Finding a target density among crystals that contain cadmium

Here we search 11 crystals that contain cadmium for a density of 6.44 g/cm³, allowing 0.06 g/cm³. The calculations use Stillinger-Weber in LAMMPS and treat one candidate at a time. For every candidate the mean atomic mass is known in advance, as listed below.

```
candidate            mean atomic mass (u)
Zn2Cd2SeS3 (Amm2)                   66.34
CdHg5S6 (P31m)                     108.98
Cd12TeSeS10 (P1)                    78.17
ZnCd3Te4 (P3m1)                    114.13
ZnCd5SeS5 (P31m)                    72.23
ZnCd2HgSe2S2 (R3m)                  89.11
Cd2Hg2SeS3 (Cm)                    100.14
Zn2Cd3HgTe6 (P1)                   119.51
ZnCd2HgSe4 (P3m1)                  100.83
Zn2Cd2TeSeS2 (Amm2)                 78.28
Zn2Cd2TeS3 (P3m1)                   72.42
```

Among crystals that contain cadmium, a higher mean atomic mass has mostly gone together with a higher density in earlier results. This helps us decide which candidate to try next.

The calculation for Zn2Cd2TeS3 comes first and gives 4.97 g/cm³. This is too low, so we turn to a crystal with a higher mean atomic mass: CdHg5S6, whose mean atomic mass is 108.98 u. It gives 7.21 g/cm³. The last two results give a linear estimate. The target should lie at a mean atomic mass of about 96.41 u. Among those left, Cd2Hg2SeS3 is closest at 100.14 u. It yields 6.47 g/cm³. This crystal is the one we were looking for, so the search ends here.